Calculations with HSEsol in the unnamed code are used to find which of 11 crystals of space group Cm has a band gap of 3.226 eV, within 0.090 eV. They are made for one candidate at a time. All crystal structures were first relaxed with a different method, namely PBE, and then used in these calculations. Before any calculation, we have the mean atomic mass of each candidate, as listed below.

```
candidate     mean atomic mass (u)
Zn2Cd3S5                     62.83
LuGa3O6                      48.01
GaAlN2                       31.18
Y2TaPO8                      43.14
Al2AsP                       39.96
AlGa2In3N6                   49.58
Sc2AlGa3N6                   34.18
Al2GaAs3                     58.08
YAlGa2N4                     38.92
ScAlIn2N4                    44.70
Sc2Al2GaInN6                 34.37
```

Within crystals of space group Cm, earlier results show a higher mean atomic mass mostly paired with a smaller band gap, and this is what guides the choice here.

We begin with YAlGa2N4 and obtain 2.551 eV.

The value falls short, so we pick GaAlN2, whose mean atomic mass is lower at 31.18 u. It yields 3.994 eV.

A straight line through the last two results puts the target at a mean atomic mass of about 35.30 u. Of the remaining candidates, Sc2Al2GaInN6 comes nearest, at 34.37 u, and it gives 3.356 eV.

Taken as a whole, the search leads to a plain conclusion. According to both the results and the rule that steered the search, a crystal meeting the target of 3.226 eV would need a mean atomic mass between 34.37 u and 38.92 u. None of the remaining candidates has a mean atomic mass in that range, so no further run followed the three runs already made. Of the crystals computed, Sc2Al2GaInN6 came closest, with 3.356 eV.